# AlN (zinc blende): share of Al replaced by Sc required for a target lattice parameter a

Aim: find the share of Al replaced by Sc at which AlN (zinc blende) has a lattice parameter a of 4.646 Å, within 0.020 Å. Calculations with PBE in VASP. The calculations can be done at 0, 25, 50, 75 and 100 % and at no other settings.

First run at 0 %: 4.400 Å. The starting setting was the end of the available range, and its value was too low. The search can move in one direction only. Next: 25 %, giving 4.528 Å. From a linear estimate through the last two points, the target lies at about 48 %. The nearest setting available is 50 %, which gives 4.652 Å. The target was 4.646 Å, and this result is within tolerance. Done.